Which of 14 crystals that contain cobalt has a mean nearest-neighbour distance of 2.32 Å, within 0.03 Å? Candidates are calculated one after another with PBEsol, run in VASP.

The mean atomic mass of each candidate is already known and is listed below.

```
candidate   structure  mean atomic mass (u)
Co5Cu3           Fmm2                  60.7
NbCoO4           C2/m                  36.0
Co3IrMo4         Pmm2                  94.1
Mn2CoNiSi2      P-3m1                  47.3
Fe3Co2         I4/mmm                  57.1
ZnCo3PdPt3       P4mm                 116.7
CoSi2       CdI2 type                  38.4
ZnCr4CoO8       F-43m                  32.9
FeCo2Au4         R-3m                 137.4
CoNiW4           R-3m                 142.2
Al2CoIr          Pmma                  76.3
TaCo2Ag        P4/mmm                 101.7
In2CoNiBi2        R3m                 127.5
CoHO2            Cmcm                  23.0
```

Previous results for crystals that contain cobalt indicate that a higher mean atomic mass mostly comes with a larger mean nearest-neighbour distance. Candidates were chosen with this in mind. The search starts with In2CoNiBi2, for which a mean nearest-neighbour distance of 2.67 Å is obtained. The value lies above the target. A lower mean atomic mass is therefore sought, and Al2CoIr, at 76.3 u, gives 2.50 Å. The result is too high, so a crystal with a lower mean atomic mass is taken next: Fe3Co2, with 57.1 u. It gives 2.42 Å. Linear estimate: a mean atomic mass of about 33.1 u. Nearest remaining candidate: ZnCr4CoO8, at 32.9 u. Result: 1.97 Å. The last two results, joined by a straight line, point to a mean atomic mass of about 51.7 u. Nearest among those left is Mn2CoNiSi2 (47.3 u), which gives 2.33 Å. With this, a crystal matching the target of 2.32 Å is identified. The search ends here.